We searched 12 crystals of four elements for a mean nearest-neighbour distance of 2.42 Å (within 0.03 Å). The mean nearest-neighbour distance of each candidate was computed in turn with PET-OMat-S in UPET 0.3.1.

For guidance we list the known mean atomic mass of each candidate:

| candidate | mean atomic mass (u) |
|---|---|
| Li4SiGeS6 (P1) | 26.74 |
| SrMgZnN2 (P2/m) | 41.06 |
| Cu4GeSnTe6 (Cm) | 100.93 |
| In4BSb2P3 (R3m) | 80.65 |
| SrTiNi2P2 (R3m) | 52.47 |
| Mg2VBO6 (R3) | 20.64 |
| ZnNiAuPd (P4_222) | 106.87 |
| V3Co4NiSi4 (Pm) | 46.63 |
| AlGaSbN (R3m) | 58.12 |
| AlGaAsP (P-4m2) | 50.65 |
| SrAg2BiP (I4mm) | 108.66 |
| GaCu2Ag4Sn (Amm2) | 93.38 |

In earlier results for crystals of four elements, candidates with a higher mean atomic mass mostly also had a larger mean nearest-neighbour distance, so we let the mean atomic mass steer the search.

We begin with GaCu2Ag4Sn, whose mean nearest-neighbour distance comes out at 2.80 Å.

Being above the target, this calls for a candidate with a lower mean atomic mass. SrTiNi2P2, at 52.47 u, gives 2.40 Å.

That result lies within the tolerance, which makes this crystal the one sought. The search took two runs in total.